Which of 12 films that contain tantalum reaches a density of states near the Fermi level of 0.437 states/eV per atom, within 0.030 states/eV per atom? Candidates are calculated one after another with PBEsol in the unnamed plane-wave code. Earlier calculations provide the following mean nearest-neighbour distances for the candidates.

```
candidate           crystal structure                     film  mean nearest-neighbour distance (Å)
TaMo3N4(10-10)                  P-3m1                    9.9 Å                                 2.12
HfTa2Nb2C5(010)                    Cm                    6.7 Å                                 2.16
Ta8Co(110)                     I4/mmm                   13.5 Å                                 2.71
ZrTa2C3(10-10)                  P-3m1                    8.3 Å                                 2.08
Ti10Ta5Bi3P2(110)                   –   12 Å, P at the surface                                 2.74
Ta2CS(11-20)                     R-3m                   14.6 Å                                 2.25
Ta18Al19Ge2(10-11)                  –  13 Å, Ge at the surface                                 2.63
TaCo2Cu(11-20)                   P3m1                    4.0 Å                                 2.38
TaNb3Ru4(010)                    Cmmm                   17.8 Å                                 2.63
TaPd8(100)                     I4/mmm                    8.2 Å                                 2.68
TiTa2Si2(100)                  P4/mbm                    6.6 Å                                 2.51
Ta2VC3(010)                      Immm                   10.9 Å                                 2.11
```

Earlier results for films that contain tantalum mostly pair a larger mean nearest-neighbour distance with a higher density of states near the Fermi level. The next candidate is chosen on that basis.

1. Candidate one, Ti10Ta5Bi3P2(110), yields 0.919 states/eV per atom.
2. TaCo2Cu(11-20) follows, chosen for its smaller mean nearest-neighbour distance of 2.38 Å. Result: 1.006 states/eV per atom.
3. The result for TaCo2Cu(11-20) moved away from the target, against the rule of thumb. Mean nearest-neighbour distance is not the only factor. Ta2VC3(010) follows, chosen for its smaller mean nearest-neighbour distance of 2.11 Å. Result: 0.448 states/eV per atom.

With this result inside the tolerance, this crystal is the answer. The search ends.